The target is a formation energy of -1.33 eV/atom, with a tolerance of 0.07 eV/atom. We compute candidates from 14 crystals that contain chlorine one after the other, using PET-OMat-S in UPET.

The following table gives the mean nearest-neighbour distance of the candidates, as obtained in earlier calculations.

```
candidate            mean nearest-neighbour distance (Å)
K3MoCl6 (Fm-3m)                                   2.7737
Cu4AgCl5 (Immm)                                   2.4908
CsRbInAgCl6 (F-43m)                               2.8188
Ni2NCl (P3m1)                                     1.9229
CaCdPCl (Pmm2)                                    2.6337
Hg2PCl (R3m)                                      2.5765
Ni4HCl (P2/m)                                     1.8878
Na6HS2Cl (C2)                                     2.4899
Fe2PCl (P-4m2)                                    2.2867
CsCuCl2 (Cmcm)                                    2.5864
K2CdCl4 (I4/mmm)                                  2.7519
Cs2LiYCl6 (Fm-3m)                                 2.8694
Cs2NiBrCl5 (I4mm)                                 2.5952
Na3AuCl4 (I4/mmm)                                 2.7910
```

Among crystals that contain chlorine, a larger mean nearest-neighbour distance has mostly gone together with a lower formation energy in earlier results, and the search makes use of this. The first candidate is Fe2PCl, and its formation energy comes out as 0.06 eV/atom. Too high. Next comes CsRbInAgCl6, with a larger mean nearest-neighbour distance of 2.8188 Å. We obtain -1.54 eV/atom. A linear estimate from the last two results places the target near a mean nearest-neighbour distance of 2.7490 Å. We take K2CdCl4, the closest remaining candidate at 2.7519 Å, and obtain -1.74 eV/atom. Against the rule of thumb, K2CdCl4 takes us further from the target, so the mean nearest-neighbour distance alone does not decide. The search goes on. Since the result is too low, we go to a smaller mean nearest-neighbour distance: CsCuCl2, at 2.5864 Å, gives -1.32 eV/atom. This crystal matches the target of -1.33 eV/atom, and the search stops after four runs.